The question now is at which pressure the basal-plane product of resistivity and mean free path of WSi2 (I4/mmm) reaches 53.4 ×10⁻¹⁶ Ω m², to within 0.1 ×10⁻¹⁶ Ω m². I answer it with PBE calculations in Quantum ESPRESSO. Runs are possible at 0, 2, 4, 6 and 8 GPa, and at no other settings.

The first run, at 0 GPa, gives 54.2 ×10⁻¹⁶ Ω m². My first run used a setting at one end of the range, and the value came out too high. That leaves settings on one side only, so I try 2 GPa next, which gives 53.4 ×10⁻¹⁶ Ω m². That is within the tolerance, so I stop here.